This section searches 12 crystals of three elements for a Young's modulus of 219.17 GPa, within 10.00 GPa. Each candidate is calculated in turn with PET-OMat-S in UPET. The table shows the mean nearest-neighbour distance for each candidate. These values were obtained in earlier calculations.

```
candidate  structure  mean nearest-neighbour distance (Å)
Co2Rh2Ru      I4/mmm                                 2.56
LaPr3Mg8       P-4m2                                 3.25
RbRe2O6        Fd-3m                                 2.08
GaIn5Sb6          Pm                                 2.81
CoCuW2        P4/mmm                                 2.65
Hf3CN2          Cmcm                                 2.27
FeCo2Pd4        R-3m                                 2.63
Ti5Al10Mo       P4mm                                 2.75
MgMnTe2          R3m                                 2.76
CuInS2         P-4m2                                 2.37
MgTiO3           R-3                                 1.92
TaNbW2          C2/m                                 2.78
```

For crystals of three elements, earlier results link mean nearest-neighbour distance and Young's modulus. A higher value of one mostly comes with a lower value of the other. The choice of candidates follows this.

1. The search starts with LaPr3Mg8. The result is 38.46 GPa.
2. The result is too low. So the search turns to a smaller mean nearest-neighbour distance. The choice is CoCuW2, at 2.65 Å. Its result is 216.03 GPa.

This is within the tolerance. This crystal is the one sought.